For ZrWC (P3m1), we are looking for the biaxial strain in the (11-20) plane that gives a volume per atom of 14.36 Å³ within 0.01 Å³. Each run is a CHGNet 0.3.0 calculation in the chgnet package. Runs are only possible at -2.25, -1.5, -0.75 and 0 %.

First up is the run at 0 %, which gives 14.44 Å³.

Our current value is too high, and stretching a crystal usually gives it more volume. That tells us which side to search, so the next setting was −1.5 %, giving 14.27 Å³.

Drawing a straight line through the last two results puts the target near −0.71 %. We ran the closest available setting, −0.75 %, and got 14.36 Å³.

With that inside the tolerance, we can stop. The search used three runs altogether.

Here are all the runs so far, in the order they were made.

| strain (%) | volume per atom (Å³) |
|---|---|
| 0 | 14.44 |
| −1.5 | 14.27 |
| −0.75 | 14.36 |